Which of 15 crystals that contain rubidium has an effective hole mass of 1.63 mₑ, within 0.09 mₑ? I calculate the effective hole mass with PBEsol in VASP, one candidate at a time. The table gives the minimum direct gap of each candidate, taken from earlier calculations.

```
candidate            minimum direct gap (eV)
RbCdP (P4/nmm)                          0.57
RbBe2BO3F2 (R32)                        6.08
RbCdH2I3O (Cc)                          2.60
Cs3RbI4 (Im-3m)                         3.50
RbInBrCl (P4mm)                         2.74
Rb4ZnAsP (R3m)                          0.84
RbClO3 (R3m)                            5.13
RbMgBO3 (P6_3/mmc)                      4.09
Rb2CuBiCl6 (Fm-3m)                      1.83
CsRbTlSbCl6 (F-43m)                     1.18
Cs2RbAsBr6 (Fm-3m)                      2.85
CsRbTlBiCl6 (F-43m)                     1.74
Rb2ScAgCl6 (P4/mmm)                     2.15
RbMgBi (P4/nmm)                         0.42
Rb2HgO2 (I4/mmm)                        2.12
```

The choice follows what earlier results show for crystals that contain rubidium, namely that the effective hole mass tends to rise with the minimum direct gap. The first candidate is Cs2RbAsBr6, with an effective hole mass of 0.98 mₑ. The result is below the target. Next is RbMgBO3, with a larger minimum direct gap of 4.09 eV, which gives 1.39 mₑ. A linear estimate from the last two results gives a minimum direct gap of roughly 4.82 eV. The closest remaining candidate is RbClO3 (5.13 eV), which yields 3.11 mₑ. No untried candidate has a minimum direct gap in the window from 4.09 eV to 5.13 eV, which is where the results and the search rule point. I therefore end the search after three runs. The nearest value came from RbMgBO3: 1.39 mₑ.